Finding the biaxial strain in the (10-10) plane at which Ti3V2Si3 (P6_3/mcm) reaches a target density

At which biaxial strain in the (10-10) plane does the density of Ti3V2Si3 (P6_3/mcm) reach 4.604 g/cm³, within 0.010 g/cm³? This question is answered by calculations with CHGNet 0.3.0 in the chgnet package. Only the settings -1.5, 0, +1.5 and +3 % can be used in the calculations.

At +1.5 %, the calculation yields 4.665 g/cm³. The value obtained so far is too high. Since stretching a crystal usually lowers its density, the next run uses +3 %, which gives 4.600 g/cm³. With this value the target of 4.604 g/cm³ is met within the tolerance, and the search is finished.